This search identifies, among 11 crystals that contain nitrogen, a crystal whose longitudinal speed of sound equals 6.8 km/s within 0.2 km/s, calculating one candidate at a time (PET-OMAD-S, UPET). The table gives the known mean atomic mass of every candidate.

| candidate | mean atomic mass (u) |
|---|---|
| YInN2 (C2/m) | 57.94 |
| ZrTi2N3 (Immm) | 38.16 |
| Sc3AlBN5 (Cm) | 24.27 |
| ZrTi2VN2 (Amm2) | 44.32 |
| TaNbCN (Cm) | 74.97 |
| ZrSiGe4N8 (R3m) | 37.28 |
| AlIn2As2N (Cm) | 70.08 |
| AlB5N6 (P3m1) | 13.76 |
| Pt2AsN3 (P2_1) | 84.52 |
| YScN2 (I4_1/amd) | 40.47 |
| Zr2TaC2N (P3m1) | 66.90 |

For crystals that contain nitrogen, earlier results link a higher mean atomic mass mostly to a lower longitudinal speed of sound. This guides the selection.

We start with Sc3AlBN5, whose longitudinal speed of sound comes out as 9.0 km/s.

The value is too high. YScN2, with a higher mean atomic mass (40.47 u), gives 8.1 km/s.

From a straight line through the last two points, the target lies at a mean atomic mass near 63.87 u. We calculate Zr2TaC2N (66.90 u) and obtain 6.9 km/s.

This crystal meets the target of 6.8 km/s, ending the search after three runs.